Finding the share of As replaced by Sb that gives Be2SiSnAs4 (I-4) the mean nearest-neighbour distance I want

To find the share of As replaced by Sb at which Be2SiSnAs4 (I-4) has a mean nearest-neighbour distance of 2.336 Å (within 0.010 Å), I ran a series of HSE06 calculations with VASP 6.6.1. We can run the calculation at 0, 25, 50, 75 and 100 % and at no other setting.

At 75 %, the first result is 2.395 Å.
The value is above the target. With only one run there is no way to know which direction helps, so a second calculation at 25 % follows and yields 2.336 Å.
The result is within the tolerance, which ends the search after two runs.